Adjustment of strain along [001] under uniaxial stress to set the volume per atom of HfTi7O16 (P1)

The aim was to find the strain along [001] under uniaxial stress at which the volume per atom of HfTi7O16 (P1) reached 10.872 Å³, within 0.005 Å³. This was answered with PBEsol calculations in VASP. Only the settings -2, -1, 0, +1 and +2 % were available for the runs.

At 0 %, the first run gave 10.928 Å³.

The next setting, -2 %, was chosen on the side indicated by the fact that stretching a crystal usually gives it more volume, as the value so far was too high. It gave 10.875 Å³.

This was close enough to 10.872 Å³, and the search was closed after two runs.